## Tuning of the volume per atom of ZnGa2S4 (I-4) by biaxial strain in the (001) plane

At which biaxial strain in the (001) plane does the volume per atom of ZnGa2S4 (I-4) come to 20.67 Å³, within 0.04 Å³? This is answered by r2SCAN calculations carried out in VASP. Calculations can be carried out only at -2, -1, 0, +1 and +2 %.

Starting at +1 %, the result is 21.11 Å³.

It is known that stretching a crystal usually gives it more volume. With the current value too high, -1 % was therefore chosen next, and 20.68 Å³ was obtained. Since the target is reached within the tolerance, the search is complete.